Among 10 crystals that contain oxygen, we look for one whose elastic constant C33 is 265 GPa, give or take 7 GPa, using SevenNet-0 in SevenNet to calculate one candidate after another. From earlier calculations, the volume per atom of each candidate is already known:

| candidate | volume per atom (Å³) |
|---|---|
| Fe2RuBiO6 (R3) | 12.090 |
| AlIn3C2O2 (P3m1) | 15.783 |
| Sc2TeO2 (I4/mmm) | 16.583 |
| MgO (wurtzite) | 12.243 |
| LaYGa2O6 (P-3m1) | 13.589 |
| ZrNbO4 (P-4m2) | 11.407 |
| NiSb2O6 (P-31m) | 11.847 |
| Zr2HfNbO8 (P-4m2) | 11.436 |
| In2TeO (R-3m) | 21.463 |
| Li2TaPO6 (R3) | 9.082 |

The search is guided by earlier results for crystals that contain oxygen, in which a larger volume per atom usually came with a lower elastic constant C33.

For Sc2TeO2, the first candidate, the result is 91 GPa.

Since the result is too low, the search turns to Li2TaPO6, whose volume per atom is smaller at 9.082 Å³. Its result is 330 GPa.

A straight-line estimate from the last two runs calls for a volume per atom of around 11.122 Å³. Next comes ZrNbO4, the nearest remaining candidate at 11.407 Å³, which gives 182 GPa.

With a target of 265 GPa, the search comes up empty. Judging by the results and the rule that shaped the search, a suitable crystal would need a volume per atom between 9.082 Å³ and 11.407 Å³. Among the candidates not yet tried, none lies in that band. The nearest result remains that of Li2TaPO6, at 330 GPa.